The task is to find the strain along [100] under uniaxial stress at which the minimum direct gap of LaYAl2O6 (I-42m) reaches 5.46 eV, within 0.01 eV. Each run is an HSE06@PBE calculation in GPAW 26.7.0. Before these calculations, all structures had been relaxed with PBEsol. The set of permitted settings is limited to -3.6, -2.4, -1.2 and 0 %.

At -3.6 %, the first run yields 5.18 eV. With the first run at an end of the range and its value too low, only one direction is left to explore. The workflow continues with -2.4 %: 5.29 eV. From the last two runs, a linear estimate places the target at about -0.5 %. At 0 %, the nearest setting available, the result is 5.46 eV. This value is close enough to the target, and the search stops here.